Goal: among 11 palladium-doped crystals that contain nickel, find one whose change in volume per atom is 1.655 % within 0.070 %. Calculations use r2SCAN in the unnamed plane-wave code, one crystal at a time. We already have the distance to the site's neighbours of every candidate from earlier calculations. The table shows them.

```
candidate   crystal structure                                                                defect  mean distance to neighbours (Å)
Al4NiRu3                Im-3m                                            Pd-doped, cell of 32 atoms                            2.611
AlNi                     R-3m  Pd-doped, +1.6% biaxial strain in the (0001) plane, cell of 32 atoms                            2.687
MnNi                CsCl type                                            Pd-doped, cell of 32 atoms                            2.593
Ca2NiN2                I4/mmm                                            Pd-doped, cell of 30 atoms                            1.917
Al2NiPt                I4/mmm                                            Pd-doped, cell of 32 atoms                            2.761
Ni3Pt              Cu3Au type                                            Pd-doped, cell of 32 atoms                            2.618
Al3NiCu                  P3m1                                            Pd-doped, cell of 45 atoms                            2.608
SrNi2Ge              P6_3/mmc                                            Pd-doped, cell of 32 atoms                            2.539
Co5Ni4                 I4/mmm                                            Pd-doped, cell of 27 atoms                            2.531
Ti2NiPtSi2             Pmn2_1                                            Pd-doped, cell of 24 atoms                            2.704
FeCo4Ni4               I4/mmm                                            Pd-doped, cell of 27 atoms                            2.531
```

Earlier results show a trend for palladium-doped crystals that contain nickel. A larger distance to the site's neighbours usually comes with a smaller change in volume per atom. We choose candidates with this in mind. First candidate: Pd-doped Al4NiRu3, with 0.882 %. Too low. Next is Pd-doped Co5Ni4, whose distance to the site's neighbours is smaller, at 2.531 Å. The result is 1.685 %. This crystal is the one we were looking for.